Here is our question. Which of 14 crystals that contain oxygen has a minimum direct gap of 5.70 eV, within 0.10 eV? We calculate the minimum direct gap for one candidate at a time, using RPBE in ABINIT. The crystal structures were relaxed before these calculations. This was done with another method, PBE. Here are the candidates with their mean atomic mass. These values are known in advance.

```
candidate                 mean atomic mass (u)
SiO2 (C2/c)                               20.0
Sr2HfTiO6 (Fm-3m)                         49.8
MgCdC2O6 (R-3)                            25.7
Sr2ZrHfO6 (I4/m)                          54.1
YTaO4 (P2/c)                              55.6
Ba2HfTiO6 (Fm-3m)                         59.7
YAlO3 (cubic perovskite)                  32.8
LaAlO3 (R-3c)                             42.8
SnPbO3 (Amm2)                             74.8
BaSrZr2O6 (P4/mmm)                        50.3
SiO2 (P6_222)                             20.0
Zr2GeO6 (C2)                              39.0
ScAlMgO4 (R3m)                            22.9
SnO2 (Pna2_1)                             50.2
```

Earlier results for crystals that contain oxygen show a trend. Those with a higher mean atomic mass mostly have a smaller minimum direct gap. We use this to guide our choice.

First we calculate ScAlMgO4. The result is 4.44 eV.

The value lies below the target. The next candidate should have a lower mean atomic mass. SiO2 (C2/c) has 20.0 u, and it gives 5.67 eV.

So this crystal matches the target of 5.70 eV. We can stop the search now.